For InP (zinc blende), the share of In replaced by B was sought at which the volume per atom equals 25.838 Å³, within 0.700 Å³. The answer was obtained from PET-OMAD-S calculations in UPET. The answer has to be looked for among 0, 25, 50, 75 and 100 %, since runs are possible at these settings only.

A first run was made at 25 % and gave 21.163 Å³. Too low a value was obtained, and one run does not show which way to go. A second run at 50 % gave 17.527 Å³. The last step went the wrong way, so 0 %, on the other side, was run next. It gave 25.423 Å³. The target of 25.838 Å³ is met within the tolerance, so no further runs were needed.